# Finding the share of S replaced by Te that gives CdHgSeS (R3m) the wanted density

Here we search for the share of S replaced by Te at which the density of CdHgSeS (R3m) equals 6.852 g/cm³ to within 0.020 g/cm³, using Stillinger-Weber in LAMMPS 22 Jul 2025. The workflow supports runs at 0, 25, 50, 75 and 100 % and at no other settings.

The first run, at 0 %, gives 6.661 g/cm³. A first run at the outermost setting gave a value that was too low. The only way to go from there is toward the other end, so we tried 50 % next and got 6.853 g/cm³. This is close enough to the target of 6.852 g/cm³, and the search ends after two runs.